# Finding the pressure that gives Nb2C (CdI2 type) a chosen lattice parameter a

This search uses CHGNet 0.3.0 in the chgnet package to find the pressure at which Nb2C (CdI2 type) reaches a lattice parameter a of 3.1435 Å within 0.0040 Å. The calculations can only be run at the following settings: 0, 3, 6 and 12 GPa.

Our first calculation is at 0 GPa. The result is 3.1767 Å. The result so far is too high. Since pressure usually shortens the lattice parameters, the next setting should lie on the side that corrects this, so we ran 3 GPa, which gave 3.1446 Å. This result meets the target within the tolerance, so we stopped the search at this point.